# Which of the crystals of space group Pc comes closest to the target transverse speed of sound

Which of 12 crystals of space group Pc has a transverse speed of sound of 2.95 km/s, within 0.09 km/s? To answer this, we calculated the transverse speed of sound of the candidates one at a time, with SevenNet-0 in SevenNet 0.13.0. For each of the candidates, the mean nearest-neighbour distance is available from previous calculations, as shown below.

```
candidate     mean nearest-neighbour distance (Å)
HfVO4                                       1.938
Li2Ga2S3O                                   2.078
Zn2SiGeN4                                   1.862
Cd2SiGeN4                                   1.920
Mg2SiGeN4                                   1.870
HfTiSe4                                     2.562
In4Sb2AsP                                   2.676
HfNbO4                                      2.086
TaNbN2                                      2.229
Li2MgSnSe2S2                                2.471
HfCd2SiN4                                   1.965
Li2MgSnSe3S                                 2.489
```

Among crystals of space group Pc, a larger mean nearest-neighbour distance has generally gone together with a lower transverse speed of sound in earlier results, so the search was steered accordingly. For Li2Ga2S3O, the first candidate, the transverse speed of sound turned out to be 2.63 km/s. With the value below the target, we moved to HfCd2SiN4, whose mean nearest-neighbour distance of 1.965 Å is smaller, and found 2.61 km/s. Against our expectation, HfCd2SiN4 took us further from the target, which shows that the mean nearest-neighbour distance is not the only factor involved. The search went on nonetheless. As that fell short of the target, Zn2SiGeN4 followed, a crystal with a smaller mean nearest-neighbour distance (1.862 Å), and it gave 4.14 km/s. A straight line through the last two results puts the target at a mean nearest-neighbour distance of about 1.942 Å. Of the remaining candidates, HfVO4 comes nearest with 1.938 Å, and it gave 2.93 km/s. The calculation for HfVO4 gave 2.93 km/s, which satisfies the target of 2.95 km/s. In total the search took four runs.